Finding the biaxial strain in the (001) plane that gives Zr5HfN6 (Cm) a chosen volume per atom

We want to find the biaxial strain in the (001) plane at which Zr5HfN6 (Cm) has a volume per atom of 11.68 Å³, give or take 0.02 Å³. To find it, we run PET-MAD-S 1.6 calculations in UPET. The available settings are limited to -2.4, -1.6, -0.8 and 0 %.

Our first try is at -2.4 %, which gives 11.53 Å³.

Our current value is too low, and stretching a crystal usually gives it more volume. The search therefore moves to -0.8 %, which gives 11.80 Å³.

The last two runs, joined by a straight line, put the target at roughly -1.51 %. At -1.6 %, the closest setting to that, the result is 11.67 Å³.

The result falls within the tolerance, so the search is finished after three runs.